Target: a density of 9.413 g/cm³ for YPtSb (half-Heusler), within 0.020 g/cm³. To get there, the biaxial strain in the (001) plane is changed and each run is calculated in VASP 6.6.1 with PBE. The available settings are -2, -1, 0, +1 and +2 %, and no others can be run.

First run at 0 %: 9.310 g/cm³.

Current value too low. As stretching a crystal usually lowers its density, -1 % is the setting to try now. It gives 9.416 g/cm³.

Target reached, and the search ends after two runs.